**Search over biaxial strain in the (0001) plane for the wanted volume per atom of NbW4MoC6 (P-6m2)**

For NbW4MoC6 (P-6m2), we are looking for the biaxial strain in the (0001) plane that gives a volume per atom of 10.17 Å³ within 0.03 Å³. Each run is a PBEsol calculation in VASP 6.6.1. The available settings are -3, -2, -1 and 0 %, and nothing in between can be run.

The first run, at -2 %, gives 10.11 Å³. Our current value is too low, and stretching a crystal usually gives it more volume. That tells us which side to search, so the next setting was 0 %, giving 10.44 Å³.

The target lies between the results at -2 % and 0 %, so we went to -1 %, in between. It gives 10.27 Å³. We have run out of settings to try. -2 % and -1 % sit next to each other and their results straddle 10.17 Å³, but neither is close enough. The better of the two is -2 %, giving 10.11 Å³. A linear estimate places the target near -1.6 %.